A wanted elastic constant C44 sought among crystals of space group R-3

An elastic constant C44 of 15 GPa, to within 3 GPa, is the aim of a search among 9 crystals of space group R-3. Candidates are calculated one at a time with PET-MAD-S 1.6+D3(BJ) in UPET 0.3.1.

Earlier calculations give the following values of the mean nearest-neighbour distance for the candidates.

<table>
<tr><th>candidate</th><th>mean nearest-neighbour distance (Å)</th></tr>
<tr><td>MgGeO3</td><td>1.8899</td></tr>
<tr><td>MgSbSe3</td><td>2.5465</td></tr>
<tr><td>MgSiO3</td><td>1.8045</td></tr>
<tr><td>Mg3WO6</td><td>1.9392</td></tr>
<tr><td>LiAsH6</td><td>1.6493</td></tr>
<tr><td>MgSnO3</td><td>2.0337</td></tr>
<tr><td>Ba3WO6</td><td>2.1372</td></tr>
<tr><td>InGeTe3</td><td>2.6277</td></tr>
<tr><td>LiAsCl6</td><td>2.3092</td></tr>
</table>

For crystals of space group R-3, a larger mean nearest-neighbour distance has mostly been found together with a lower elastic constant C44. The next candidate is chosen on this basis. The first candidate is MgSnO3, for which an elastic constant C44 of 82 GPa is obtained. The value lies above the target. The next candidate, MgSbSe3, has a larger mean nearest-neighbour distance (2.5465 Å) and yields 14 GPa. This crystal is therefore the one sought, and the search is ended.